The aim is to find the biaxial strain in the (0001) plane at which Ti3Al3C5 (P6_3/mmc) has a density of 4.01 g/cm³, to within 0.01 g/cm³. Calculations use PBEsol in GPAW 26.7.0. We can run the calculation at -1, 0, +1 and +2 %, but not at any other setting.

A first run at 0 % yields 4.07 g/cm³.

The value so far is too high. Since stretching a crystal usually lowers its density, the next run moves to +1 %. It gives 4.01 g/cm³.

That meets the target of 4.01 g/cm³ within the tolerance. The search ends after two runs.